This search uses RPBE in SIESTA to calculate the effective electron mass of 9 crystals that contain silicon, one at a time, until one comes to 0.33 mₑ within 0.01 mₑ. The geometries come from an earlier relaxation with PBE. Earlier calculations already give the band gap of each candidate:

| candidate | structure | band gap (eV) |
|---|---|---|
| Si7Ge3 | R3m | 0.66 |
| Si7Ge3 | Cm | 0.53 |
| MgSiO3 | R3c | 5.01 |
| Y2SiGeO7 | Cm | 4.58 |
| ZnSiN2 | P3m1 | 0.70 |
| MgZnSiGeO6 | R3 | 3.53 |
| SiGe2Sn3N8 | Pm | 0.96 |
| Sc2TiSiO7 | Cm | 3.97 |
| Si3Ge3N8 | R-3m | 2.56 |

The choice is guided by a trend seen earlier for crystals that contain silicon: those with a larger band gap tend to have a larger effective electron mass. We start with ZnSiN2. Its effective electron mass comes out at 0.23 mₑ. Below target. Next is SiGe2Sn3N8, chosen for its larger band gap (0.96 eV), and it gives 0.20 mₑ. Against the rule of thumb, SiGe2Sn3N8 took the result further from the target. Clearly band gap is not the whole story, and we continue. Since the value falls short, we turn to Si3Ge3N8, with a larger band gap of 2.56 eV. The result is 0.33 mₑ. That is a match, which ends the search after three runs.